The task is to locate the share of I replaced by Br for which the density of NaI (rock salt) equals 3.30 g/cm³, with a tolerance of 0.03 g/cm³. All runs use PBEsol in VASP 6.6.1. Calculations are available only at 0, 25, 50, 75 and 100 %, so the question can be answered only for these settings.

The first run, at 50 %, gives 3.56 g/cm³.

Too high a value after one run leaves the direction open, so 25 % is tried next and gives 3.68 g/cm³.

The previous step was in the wrong direction. A run on the opposite side, at 75 %, yields 3.43 g/cm³.

Since the last step did not go far enough, the setting is moved further in the same direction, to 100 %, where the result is 3.30 g/cm³.

The result is close enough to the target value of 3.30 g/cm³, so the search ends after four runs.

A complete record of the runs, in the order they were made, is given below.

```json
[
  {"share replaced (%)": 50, "density (g/cm³)": 3.56},
  {"share replaced (%)": 25, "density (g/cm³)": 3.68},
  {"share replaced (%)": 75, "density (g/cm³)": 3.43},
  {"share replaced (%)": 100, "density (g/cm³)": 3.30}
]
```